Problem: at which strain along [010] under uniaxial stress does the transverse strain of Si2Ge3SnN8 (Pm) reach 0.33 %, within 0.03 %? Calculations with PBEsol in VASP answer this. Results can be obtained for -1.6, -0.8, +0.8 and +1.6 %, and for no other settings.

A first calculation at +0.8 % yields -0.16 %.

So far the result is too low, and a crystal that is stretched in one direction usually shrinks across it. This points to -1.6 % as the next setting. It gives 0.32 %.

That result is close enough to the target of 0.33 %, and the search stops after two runs.